Matching a target net spin moment per atom outside the frozen 4f shells within crystals that contain cobalt

This brief looks among 10 crystals that contain cobalt for one with a net spin moment per atom outside the frozen 4f shells of 0.258 μB, with a tolerance of 0.030 μB. Runs use PBE in VASP 6.6.1, one candidate at a time. Earlier calculations give the volume per atom of each candidate:

```json
[
  {"candidate": "SmTiCo11 (Imm2)", "volume per atom (Å³)": 12.6},
  {"candidate": "TmCoPdGe2 (P4/nmm)", "volume per atom (Å³)": 17.1},
  {"candidate": "TmCoGe (Pnma)", "volume per atom (Å³)": 17.0},
  {"candidate": "Tm5Mn6Co13C6 (P6/mmm)", "volume per atom (Å³)": 11.8},
  {"candidate": "Nd8Ga3Co (P6_3mc)", "volume per atom (Å³)": 27.9},
  {"candidate": "Dy4CdCo (F-43m)", "volume per atom (Å³)": 25.1},
  {"candidate": "Er3Co2Si3 (Cmcm)", "volume per atom (Å³)": 17.7},
  {"candidate": "Sm4Al3Co4Sn (P6_3mc)", "volume per atom (Å³)": 19.7},
  {"candidate": "Ho2CoNi2Rh (Pnma)", "volume per atom (Å³)": 16.7},
  {"candidate": "SmCo4P2 (P4_2/mnm)", "volume per atom (Å³)": 12.9}
]
```

Within crystals that contain cobalt, earlier results link a larger volume per atom to a smaller net spin moment per atom outside the frozen 4f shells in most cases. I let this steer the search. The search begins with Sm4Al3Co4Sn, with a net spin moment per atom outside the frozen 4f shells of 0.000 μB. Below the target, so the next candidate should have a smaller volume per atom. TmCoGe, at 17.0 Å³, gives 0.000 μB. Too low. I pick SmCo4P2, with a smaller volume per atom of 12.9 Å³, and get 0.293 μB. Too high. I pick Ho2CoNi2Rh, with a larger volume per atom of 16.7 Å³, and get 0.255 μB. The result is close enough to 0.258 μB. I take this crystal as the answer.